The target is a mean nearest-neighbour distance of 2.043 Å for Al2Ga4P3N3 (P3m1), with a tolerance of 0.002 Å. The pressure is varied between runs, each calculated with LDA in CP2K. At settings other than 0, 3, 6 and 9 GPa, no runs could be done.

A first run is made at 0 GPa. It gives 2.078 Å. It is known that pressure usually brings the atoms closer together. With the current value too high, the search therefore moves to 6 GPa, where the result is 2.055 Å. By a linear estimate based on the last two runs, the target lies at about 9.1 GPa. The next run is therefore at 9 GPa, with the result 2.044 Å. Since this value satisfies the tolerance, the search terminates after three runs.